Adjusting the in-plane stress of HfH2 (I4/mmm) by varying the biaxial strain in the (001) plane

The question is at which biaxial strain in the (001) plane the in-plane stress of HfH2 (I4/mmm) reaches 3.035 GPa, within 0.300 GPa. Calculations with PBEsol in the unnamed plane-wave code provide the answer. Only the settings -1.6, -0.8, +0.8 and +1.6 % can be examined, as the runs are restricted to these values.

The first calculation, at +0.8 %, gives 1.622 GPa. Because more stretching needs more tensile stress, a result that is too low points to the side of the range where +1.6 % lies, and the run at that setting gave 3.138 GPa. This is close enough to the target of 3.035 GPa, and the search ended after two runs.